**Searching among crystals that contain aluminium for a wanted effective electron mass**

This section searches 13 crystals that contain aluminium for one with an effective electron mass of 0.42 mₑ. A deviation of 0.02 mₑ is allowed. Each candidate is calculated separately with PBEsol in VASP. Earlier calculations give the band gap for every candidate. We collect them in the following table.

\begin{tabular}{lrr}
\hline
candidate & structure & band gap (eV) \\
\hline
AlP & Pa-3 & 1.05 \\
AlGaCu2O4 & P312 & 1.46 \\
YAlIn2N4 & C2/m & 1.00 \\
Y3Al2GaN6 & P3m1 & 1.41 \\
Al2Ga2As3P & Cm & 0.99 \\
Ga3AlAs4 & R3m & 0.64 \\
Al4SiSnO10 & Amm2 & 3.69 \\
AlIn2P3 & I-4m2 & 1.27 \\
YAl2Ga4InN8 & Pm & 1.45 \\
LuScAlInO6 & R3 & 3.50 \\
Al7SbAs6 & I-4m2 & 1.02 \\
Y2Al3In3N8 & R-3m & 1.39 \\
Al2CdSe4 & I-4 & 2.02 \\
\hline
\end{tabular}

We use a trend to guide the search. For crystals that contain aluminium, earlier results link a larger band gap to a larger effective electron mass in most cases. First, YAlIn2N4 is calculated. The result is 0.14 mₑ. Since the value is too low, the search moves to a larger band gap. The next candidate is LuScAlInO6, with 3.50 eV. It gives 0.42 mₑ. The result lies within the tolerance. This crystal is the answer, found after two runs.